Among 9 crystals of space group P2_1/m, I want the one whose maximum zone-centre phonon frequency without LO shift comes to 406.9 cm⁻¹ within 10.0 cm⁻¹. The maximum zone-centre phonon frequency without LO shift is calculated with PET-OMat-S in UPET 0.3.1, candidate by candidate.

From earlier calculations I already have the volume per atom of each candidate:

```
candidate,volume per atom (Å³)
CdSn2Te2Se,29.917
HfTaNbN3,11.241
ZrHfTaN3,11.496
NaGeI3,41.810
In6Se7,27.203
HfNbSiGe,17.034
HfNb,20.228
PdRuSi2,14.271
PdPt2Si,16.459
```

Earlier results for crystals of space group P2_1/m show that those with a larger volume per atom mostly have a lower maximum zone-centre phonon frequency without LO shift. I use this to choose the next candidate. First candidate: NaGeI3. Its maximum zone-centre phonon frequency without LO shift comes out as 170.3 cm⁻¹. Since the value is too low, I pick CdSn2Te2Se, whose volume per atom is smaller at 29.917 Å³. Result: 138.1 cm⁻¹. The result for CdSn2Te2Se moved away from the target, against the rule of thumb, so volume per atom is not all that counts. I carry on. Since the value is too low, I pick PdRuSi2, whose volume per atom is smaller at 14.271 Å³. Result: 408.6 cm⁻¹. That is the one. I stop here.